## A crystal with a set longitudinal speed of sound, sought among crystals of the CsCl type

Which of 16 crystals of the CsCl type has a longitudinal speed of sound of 3.83 km/s, to within 0.10 km/s? To answer this, the longitudinal speed of sound is calculated for one candidate at a time, with PET-OMat-S in UPET. The table below lists the volume per atom of each candidate, taken from earlier calculations.

```
candidate  volume per atom (Å³)
AlPd                      14.56
LiMg                      20.05
BeNi                       8.82
CaHg                      27.47
YAu                       23.40
YAg                       24.20
ScRu                      16.56
AlNi                      12.02
NbMo                      16.93
TaW                       17.08
GaCo                      11.98
RuGe                      13.98
AlFe                      11.88
CaPd                      22.19
LaMg                      31.26
WMo                       15.98
```

The choice is guided by earlier results for crystals of the CsCl type, in which those with a larger volume per atom mostly have a lower longitudinal speed of sound.

We start with WMo. Its longitudinal speed of sound is 5.57 km/s. As the result lies above the target, the next choice is YAg, with a larger volume per atom of 24.20 Å³. It gives 3.87 km/s. The result fits the target, so this is the crystal in question. In all, two runs were made.